At which share of Ge replaced by Sn does the volume per atom of Si7Ge (Cmm2) reach 22.5 Å³, within 0.1 Å³? Calculations with PET-MAD-S 1.6 in UPET answer this. The available settings are 0, 33.3, 66.7 and 100 %, and no others can be run.

The search starts at 0 %. The result is 21.6 Å³.

The first run used a setting at one end of the range, and its result was too low. Only settings on one side of it remain. The next run uses 66.7 % and gives 22.5 Å³. That lies within the tolerance around the target of 22.5 Å³. The search stops here.